I looked for a crystal with a Debye temperature of 196.39 K, within 4.00 K, among 10 crystals of space group Pm that contain tellurium, working through them one at a time with Stillinger-Weber in LAMMPS.

The table below lists the volume per atom of each candidate, taken from earlier calculations.

```
candidate,volume per atom (Å³)
Zn3Cd3Te4S2,27.9
Cd10Te3Se5S2,28.9
ZnCd7Te4Se2S2,29.2
Zn8Cd2Te3Se4S3,24.5
Cd4TeSe2S,28.4
Cd5Te3SeS,30.7
Zn2Hg2Te3S,28.3
ZnCd3Te4,32.5
Hg4TeSe2S,28.6
Zn4TeSe2S,23.6
```

The choice was guided by earlier results for crystals of space group Pm that contain tellurium, where those with a larger volume per atom mostly have a lower Debye temperature. The search began with Cd5Te3SeS, at 218.24 K. Being too high, the result pointed to a crystal with a larger volume per atom. That was ZnCd3Te4, at 32.5 Å³, with a result of 194.78 K. That makes this crystal the one being looked for, and the search stops here.